We wish to know the biaxial strain in the (001) plane at which the band gap of Ba2HfTiO6 (Pmm2) comes to 4.427 eV, give or take 0.020 eV. Calculations with GLLB-SC, carried out in GPAW, will settle the question. It should be borne in mind that the atomic positions and cell shapes come from a prior relaxation with r2SCAN. The calculations can be carried out only at the following settings: -1.2, 0, +1.2 and +2.4 %.

We begin at +1.2 % and obtain 4.320 eV.
Since the result is too low and its trend is not yet known, a second calculation is carried out at -1.2 %, giving 4.531 eV.
A linear estimate from the last two runs puts the target at roughly 0.0 %. The nearest setting we can use is 0 %, and there the result is 4.420 eV.
We are within the tolerance, so the search is complete.